Using GPAW 26.7.0 and PBE0@PBE, the band gap is calculated for candidates from a set of 11 crystals of space group R-3m, one at a time, until a value within 0.2 eV of 5.2 eV is found. Structures used in these calculations had been relaxed with PBEsol.

The mean atomic mass of each candidate is already known and is listed below.

| candidate | mean atomic mass (u) |
|---|---|
| NaInS2 | 50.48 |
| RbYTe2 | 107.39 |
| Sr3P2O8 | 34.83 |
| RbBiF4 | 61.74 |
| KClF2 | 28.14 |
| KYTe2 | 95.80 |
| CsYTe2 | 119.25 |
| BaHgF4 | 68.99 |
| CdPbS2 | 95.93 |
| NaBiTe2 | 121.79 |
| K2BrCl | 48.39 |

Earlier results for crystals of space group R-3m show that those with a higher mean atomic mass mostly have a smaller band gap. This guides the choice of candidates. Candidate 1: Sr3P2O8. Calculated band gap: 8.3 eV. Since the value exceeds the target, the search moves to a higher mean atomic mass. BaHgF4, at 68.99 u, gives 5.1 eV. The result agrees with the target of 5.2 eV within the tolerance. This crystal is therefore the one sought, found after two runs.